InAgO2 (R-3m): biaxial strain in the (0001) plane required for a given volume per atom

At which biaxial strain in the (0001) plane does the volume per atom of InAgO2 (R-3m) come to 15.59 Å³, within 0.02 Å³? This is determined by calculations with PBE in VASP 6.6.1. Runs can only be made at the following settings: -0.5, 0, +0.5 and +1 %.

The first run, at +0.5 %, gives 15.48 Å³. The result so far is too low, and stretching a crystal usually gives it more volume. On that basis the search continues with +1 %, which returns 15.59 Å³. The search ends here, since the result is close enough to the target. Total: two runs.